We have 8 crystals of space group Pna2_1 and want the one whose minimum direct gap is 5.13 eV, give or take 0.10 eV. Using HSE06 in VASP, we compute the minimum direct gap candidate by candidate. The geometries come from an earlier relaxation with PBEsol. For each candidate we already know the mean atomic mass, shown in the table below.

```
candidate  mean atomic mass (u)
ZnGeN2                       42
ZnSiN2                       30
SiO2                         20
AlCuO2                       31
CsAlSiO4                     36
Zn2NCl                       45
CdTiO3                       42
LiGaO2                       27
```

Earlier results give a guide for crystals of space group Pna2_1: when the mean atomic mass is higher, the minimum direct gap is mostly smaller.

1. Starting with AlCuO2, we get 2.15 eV.
2. Since the result is below the target, we pick SiO2, with a lower mean atomic mass of 20 u. Result: 7.51 eV.
3. The last two results, joined by a straight line, suggest a mean atomic mass of about 25 u. Nearest among the rest is LiGaO2 with 27 u, and it comes out at 5.04 eV.

Close enough to 5.13 eV. This crystal is the one we were after.